A target refractive index and where to find it among crystals that contain titanium

The task is to find, among 12 crystals that contain titanium, one with a refractive index of 2.517 (within 0.100). Candidates are calculated one by one using PBEsol in Quantum ESPRESSO 7.5.

Here is the minimum direct gap of each candidate, from earlier calculations.

| candidate | minimum direct gap (eV) |
|---|---|
| Na2TiCl6 (Fm-3m) | 1.95 |
| TiSiO4 (Pmc2_1) | 3.76 |
| TiPtSi (half-Heusler) | 1.74 |
| HfTiO4 (Cmmm) | 2.26 |
| TiCoSb (half-Heusler) | 1.81 |
| KLaTiO4 (P4/nmm) | 2.56 |
| Li2TiO3 (Immm) | 2.42 |
| BaTi2PbO6 (Fm-3m) | 1.90 |
| TiSi3C4 (Amm2) | 1.61 |
| TiPtSn (half-Heusler) | 1.53 |
| ZrHf2TiO8 (P-42m) | 3.44 |
| ZrTiPb2O6 (R3m) | 2.74 |

The choice is guided by earlier results for crystals that contain titanium. There, crystals with a larger minimum direct gap mostly had a lower refractive index.

1. We start with TiSi3C4 and get 3.220.
2. That is above the target. A crystal with a larger minimum direct gap should help, so HfTiO4 (2.26 eV) is next, giving 2.472.

Found it after two runs. The search ends.